### Matching a target substitution energy within point defects in crystals that contain aluminium

To find a substitution energy of 1.4 eV within 0.3 eV among 9 point defects in crystals that contain aluminium, candidates are calculated one at a time with PBEsol in VASP.

Values of distance to the site's neighbours for all candidates, taken from earlier calculations, are as follows.

\begin{tabular}{lrrr}
\hline
candidate & crystal structure & defect & mean distance to neighbours (Å) \\
\hline
ScAlO3 & R3c & Sn-doped, cell of 40 atoms & 2.1629 \\
Al2InP3 & P3m1 & Sn-doped, −2.4\% biaxial strain in the (0001) plane, cell of 24 atoms & 2.5043 \\
Al2AsP & P-4m2 & Ge-doped, cell of 32 atoms & 2.4470 \\
Al2NiCu & P2/m & Si-doped, cell of 32 atoms & 2.5880 \\
GaAl3N4 & P-43m & C-doped, cell of 32 atoms & 1.9567 \\
V3Al3N8 & R3 & Sn-doped, cell of 28 atoms & 2.0391 \\
Al2GaAsP2 & P3m1 & Hg-doped, cell of 24 atoms & 2.5616 \\
Al2AsPO8 & I-4 & Cd-doped, cell of 24 atoms & 2.1264 \\
AlCo & WC type & Pt-doped, cell of 36 atoms & 2.6391 \\
\hline
\end{tabular}

The choice uses the trend found earlier for point defects in crystals that contain aluminium: a larger distance to the site's neighbours mostly comes with a lower substitution energy. First, Si-doped Al2NiCu is calculated, giving 0.1 eV. This is too low, so a crystal with a smaller distance to the site's neighbours follows: Ge-doped Al2AsP (2.4470 Å), which gives 2.1 eV. Linearly, the last two results point to a distance to the site's neighbours of about 2.4964 Å. Among the remaining candidates, Sn-doped Al2InP3 (2.5043 Å) is closest. It gives 1.0 eV. The search ended with no match. The guiding rule and the results so far place the distance to the site's neighbours of the wanted crystal between 2.4470 Å and 2.5043 Å. No untried candidate lies in this interval. Closest result: Sn-doped Al2InP3, with 1.0 eV.